**What pressure gives HfO2 (P2_1/c) the lattice parameter a we want?**

The question here is which pressure brings the lattice parameter a of HfO2 (P2_1/c) to 5.128 Å, within 0.008 Å. We answer it with PBE calculations in SIESTA. Only 0, 3, 6 and 12 GPa are available as settings for the runs.

The first run, at 6 GPa, gives 5.080 Å. Physics gives a clear hint here, since pressure usually shortens the lattice parameters. As the value so far is too low, the next step is 3 GPa, which yields 5.123 Å. That is within the tolerance, so the search ends here after two runs.